At which biaxial strain in the (001) plane does TaSbO5 (Pm) have a static permittivity of 26.02, within 0.60? The calculations below, done with PBEsol in VASP, answer this. The available settings for runs are -4.5, -3, -1.5 and 0 %, and no others.

At −4.5 %, the first run gives 14.68. With the first run at the limit of the range giving a value that was too low, every remaining setting lies on one side of it. Next in line was −3 %, which gave 16.02. The last step went the right way but not far enough, so the next run is at −1.5 %, further on. It gives 19.25. The value moved toward the target but did not reach it. At 0 %, further along, it is 26.17. This meets the target of 26.02 within the tolerance, and the search stops after four runs. Exactly 26.02 would correspond to about −0.03 %, by interpolation between the runs.